At which biaxial strain in the (11-20) plane does the volume per atom of MoP (WC type) come to 14.008 Å³, within 0.030 Å³? This was determined from MS1 calculations in VASP. The available settings are limited to -2, -1, 0, +1 and +2 %.

A first calculation was made at 0 %, giving 14.338 Å³. The value so far is too high. Since stretching a crystal usually gives it more volume, the next run uses -1 %, which gives 14.168 Å³.

A linear estimate from the last two runs puts the target at about -1.9 %. The closest setting available, -2 %, was used and gives 14.011 Å³. This falls within the tolerance, so the search is complete after three runs.